Search among crystals of space group P4mm for a given Fermi velocity

The search covers 9 crystals of space group P4mm and looks for a Fermi velocity of 2.05 ×10⁵ m/s within 0.20 ×10⁵ m/s. Each candidate is calculated in turn with LAK in VASP 6.6.1. Crystal structures come from a prior relaxation with PBEsol. Known mean atomic mass for all candidates:

```
candidate  mean atomic mass (u)
Ta2CuRu                     132
AlGaFePd                     65
TiCuPtW                     123
CuRuMo2                      89
AlNiCuIr                     85
AlGaCoPd                     66
TiCuRuW                      99
TiVMnFe                      52
AlGaNiPd                     65
```

Within crystals of space group P4mm, candidates with a higher mean atomic mass have mostly shown a lower Fermi velocity in earlier results, which directs the selection. Run 1: AlGaFePd, giving 6.38 ×10⁵ m/s. The result lies above the target, so the search moves to a higher mean atomic mass. TiCuPtW, at 123 u, gives 2.09 ×10⁵ m/s. The search stops here, since this crystal matches 2.05 ×10⁵ m/s.